The target is a density of 3.79 g/cm³, within 0.10 g/cm³, among 9 crystals that contain chlorine. We evaluate the candidates singly with revPBE in VASP. The table lists the mean atomic mass of each candidate, which is already known.

| candidate | structure | mean atomic mass (u) |
|---|---|---|
| CsPbCl3 | cubic perovskite | 89.29 |
| AgCl | CsCl type | 71.66 |
| AlCl | rock salt | 31.22 |
| NaCl | CsCl type | 29.22 |
| LiCl | rock salt | 21.20 |
| CaCl2 | rutile | 36.99 |
| TlCl | rock salt | 119.91 |
| NaCl | wurtzite | 29.22 |
| NaCl | rock salt | 29.22 |

The choice follows a trend in earlier results for crystals that contain chlorine: a higher mean atomic mass usually comes with a higher density. For NaCl (wurtzite), the first candidate, we obtain a density of 1.50 g/cm³. Too low. The next candidate, CsPbCl3, has a higher mean atomic mass (89.29 u) and yields 3.74 g/cm³. The search therefore ends with this crystal after two runs.